Setting the volume per atom of TiAlIrRu (P4mm) by means of strain along [110] under uniaxial stress

Runs with PBE in VASP 6.6.1 are used to find the strain along [110] under uniaxial stress at which TiAlIrRu (P4mm) reaches a volume per atom of 14.23 Å³. A deviation of up to 0.01 Å³ is accepted. Calculations are available only at -1, 0, +1 and +2 %.

The search starts at -1 %. The result is 14.16 Å³. A result that is too low calls for a change of setting. The change is chosen because stretching a crystal usually gives it more volume. 0 % is taken next. It yields 14.23 Å³. The tolerance is met. The search took two runs in total.